This search looks for the pressure at which the lattice parameter b of Fe2PdPt (Cmmm) comes to 7.32 Å, to within 0.01 Å. PET-OMat-S calculations, run in UPET 0.3.1. Only 0, 2, 4, 6 and 8 GPa are open for calculation.

The starting run, at 0 GPa, yields 7.50 Å. As pressure usually shortens the lattice parameters, a value that is too high calls for a step toward 2 GPa. That run gives 7.32 Å. That meets the target of 7.32 Å within tolerance. Search closed after two runs.